Search over biaxial strain in the (001) plane for a target Fermi velocity of CuO (P4_2/mmc)

This search looks for the biaxial strain in the (001) plane at which CuO (P4_2/mmc) reaches a Fermi velocity of 3.04 ×10⁵ m/s, within 0.01 ×10⁵ m/s. I ran the calculations with PBE in GPAW. My runs are restricted to a fixed set of settings, namely 0, +1, +2 and +3 %.

At 0 %, the first result was 2.92 ×10⁵ m/s. Because the first result was too low at the extreme setting, only one side of the range is left to search. I took +2 % next and obtained 3.00 ×10⁵ m/s.

A straight line through the last two runs reaches the target at about +3.0 %. The nearest available setting is +3 %, which gave 3.04 ×10⁵ m/s. The result lies within the tolerance of the target, so no further runs are needed.